Finding the pressure at which MgZn (CsCl type) reaches a target Fermi velocity

At which pressure does the Fermi velocity of MgZn (CsCl type) reach 12.70 ×10⁵ m/s, within 0.01 ×10⁵ m/s? I answer this with AM05 calculations in ABINIT. I can run calculations only at the following settings: 0, 2.5, 5 and 7.5 GPa.

I start at 0 GPa and obtain 12.88 ×10⁵ m/s. My first run used the setting at one end of the range, and its result came out too high. That leaves only settings on one side, so I ran 2.5 GPa next, which gives 12.78 ×10⁵ m/s. From a straight line through the last two points, the target lies at roughly 4.5 GPa. I use 5 GPa and get 12.70 ×10⁵ m/s. The value is close enough to 12.70 ×10⁵ m/s, so I end the search after three runs.